**Identifying a crystal with a set volume per atom among crystals that contain magnesium**

The aim is a volume per atom of 18.61 Å³ (within 0.60 Å³) among 13 crystals that contain magnesium. RPBE calculations in SIESTA 5.4.2 treat one candidate at a time. Below, the candidates are listed with their known mean atomic mass.

\begin{tabular}{lr}
\hline
candidate & mean atomic mass (u) \\
\hline
Mg2PbSe3 (P-3m1) & 82.12 \\
MgO (P6\_3/mmc) & 20.15 \\
Mg3In3Ge2 (Pm) & 70.33 \\
MgB2 (P6/mmm) & 15.31 \\
Mg3Cd (P6\_3/mmc) & 46.33 \\
MgN2 (I4/mmm) & 17.44 \\
Mg2ZnCdSe4 (P4mm) & 67.79 \\
Mg3ZnCd2O6 (Cm) & 38.26 \\
Mg2SeS (P-4m2) & 39.91 \\
MgPb3 (P-6m2) & 161.48 \\
Mg2CdSe3 (P-3m1) & 66.32 \\
Mg3ZnO4 (R-3m) & 25.29 \\
Li2Mg3Au (P-3m1) & 47.29 \\
\hline
\end{tabular}

The choice of candidates relies on a trend from earlier results for crystals that contain magnesium: a higher mean atomic mass mostly goes with a larger volume per atom. First in line is MgO, with a volume per atom of 11.95 Å³. Next is Li2Mg3Au, whose mean atomic mass of 47.29 u is higher. Its result is 18.99 Å³. The result matches the target of 18.61 Å³, so this crystal is the one sought.